The aim is a shear modulus of 24 GPa, within 1 GPa, among 14 crystals that contain zinc. Each candidate gets its own PET-OMAD-S+D3(BJ) calculation in UPET. Earlier calculations already give the volume per atom of every candidate, listed below.

```
candidate    structure  volume per atom (Å³)
Zn5Te2Se2S        Imm2                  23.1
ZnHgS2            P3m1                  21.4
ZnCd3TeSe2S         Pm                  26.2
Zn3Te2Se          Imm2                  25.1
MgZn2SeS2         P3m1                  20.7
Zn2GeSnN4           Pc                  12.1
Zn2SiGeAs4         I-4                  21.2
ZnSe            P6_222                  19.4
MgZn5Te6          Pmm2                  27.8
Zn2BeSeS2        I-4m2                  17.9
Zn3AlGaN4           Cc                  13.8
ZnO           wurtzite                  11.6
Zn3Te2S           P3m1                  24.1
Zn2NCl             R3m                  15.7
```

Among crystals that contain zinc, a larger volume per atom has mostly gone with a lower shear modulus in earlier results, so the choice is made with that in mind. Starting with Zn3Te2S, the result is 26 GPa. The result lies above the target, so the search moves to a larger volume per atom. Zn3Te2Se, at 25.1 Å³, gives 24 GPa. That matches the target within tolerance, and the search ends with this crystal.